# Biaxial strain in the (001) plane as a control parameter for the minimum direct gap of Ga5InN6 (Cm)

This protocol describes a search for the biaxial strain in the (001) plane at which the minimum direct gap of Ga5InN6 (Cm) equals 1.94 eV within 0.03 eV. All runs use HSE06@PBE in GPAW 26.7.0. We took the crystal structures from an earlier relaxation with PBEsol. Keep in mind that calculations are possible at 0, +1.5, +3 and +4.5 % and at no other settings.

The starting point is 0 %, with a result of 2.48 eV. Because the opening run was made at an extreme setting and already gave a value that is too high, the search can only move in one direction. We continue with +1.5 %, which yields 2.38 eV. The direction was right, but the step was too short. The next run is at +4.5 %, further on. It gives 1.92 eV. Since this value is within the tolerance, we stop here, after three runs. For reference, interpolation between the runs gives about +4.37 % for exactly 1.94 eV.